What biaxial strain in the (001) plane brings the volume per atom of CaAg (Cmcm) to 26.94 Å³, within 0.02 Å³? This was settled by calculations with r2SCAN, using GPAW. Only -0.5, 0, +0.5 and +1 % are available as settings for these runs.

First, a run at 0 % was made, giving 26.80 Å³. So far the value is too low. The next setting, +0.5 %, was picked on the side indicated by the fact that stretching a crystal usually gives it more volume, and it gave 26.95 Å³. This agrees with the target of 26.94 Å³ within the tolerance. In total, two runs were made. From interpolation between the runs, about +0.467 % would be needed for exactly 26.94 Å³.